**Searching among crystals that contain gallium for a given minimum direct gap**

We look for a minimum direct gap of 0.63 eV, within 0.10 eV, among 12 crystals that contain gallium. The candidates are calculated one after the other with LDA, run in VASP 6.6.1. The crystal structures were relaxed beforehand with PBE, a different method from the one used for these values. We start from what is known. The following table lists the mean atomic mass of each candidate.

```json
[
  {"candidate": "Ga2O3", "structure": "C2/m", "mean atomic mass (u)": 37.49},
  {"candidate": "Ga2SiO5", "structure": "Pnma", "mean atomic mass (u)": 30.94},
  {"candidate": "ScGaO3", "structure": "R32", "mean atomic mass (u)": 32.54},
  {"candidate": "ScGaN2", "structure": "R-3m", "mean atomic mass (u)": 35.67},
  {"candidate": "GaInBi2O6", "structure": "P-6m2", "mean atomic mass (u)": 69.85},
  {"candidate": "Al3Ga2AsP4", "structure": "R3m", "mean atomic mass (u)": 41.92},
  {"candidate": "Ga2Te3", "structure": "Cc", "mean atomic mass (u)": 104.45},
  {"candidate": "LiGaIr4O8", "structure": "F-43m", "mean atomic mass (u)": 69.54},
  {"candidate": "Al3GaInAs5", "structure": "R3m", "mean atomic mass (u)": 64.01},
  {"candidate": "Ga2In3AsP4", "structure": "R3m", "mean atomic mass (u)": 68.27},
  {"candidate": "Lu2GaInO6", "structure": "P-6m2", "mean atomic mass (u)": 63.05},
  {"candidate": "LiGaAsI", "structure": "R3m", "mean atomic mass (u)": 69.62}
]
```

Among crystals that contain gallium, a higher mean atomic mass has mostly gone with a smaller minimum direct gap in earlier results. This helps us decide which candidate to try.

We start the search with Lu2GaInO6 and obtain 2.37 eV. The value is above the target. We therefore choose GaInBi2O6, which has a higher mean atomic mass of 69.85 u, and obtain 1.80 eV. Too high. To bring the value down, we move to a higher mean atomic mass. The next candidate is Ga2Te3 with 104.45 u, and it gives 0.59 eV. The result lies within the tolerance, so we have found the crystal we wanted after three runs.